**Selecting from crystals that contain calcium by longitudinal speed of sound**

We look for a crystal with a longitudinal speed of sound of 2.79 km/s within 0.08 km/s among 12 crystals that contain calcium. Each candidate gets its own PBE calculation in VASP. Earlier calculations supply the mean nearest-neighbour distance for all candidates. We list them in the table below.

```
candidate             structure  mean nearest-neighbour distance (Å)
CaPd5                    P6/mmm                                 2.75
BaCa2AsP                   P4mm                                 2.88
CaGe2                    I4/mmm                                 2.87
BaCaTi4Pb2O12              Amm2                                 1.99
CaMgGe             half-Heusler                                 2.94
CaCdPCl                    Pmm2                                 2.63
SrCa2F6                  I4/mmm                                 2.42
CaTi2PbO6                  Pmm2                                 1.97
CaTl                  CsCl type                                 3.38
CaCdSn2O6                    R3                                 2.12
BaCaTi2O6                  P4mm                                 2.03
CsCaH3         cubic perovskite                                 2.50
```

Among crystals that contain calcium, a larger mean nearest-neighbour distance mostly goes with a lower longitudinal speed of sound, according to earlier results. This guides our choice of candidates.

A first calculation for CaGe2 yields 3.99 km/s.

That is too high, so we take a crystal with a larger mean nearest-neighbour distance: CaTl, with 3.38 Å. It gives 2.81 km/s.

That matches the target 2.79 km/s within the tolerance, and the search stops at this crystal after two runs.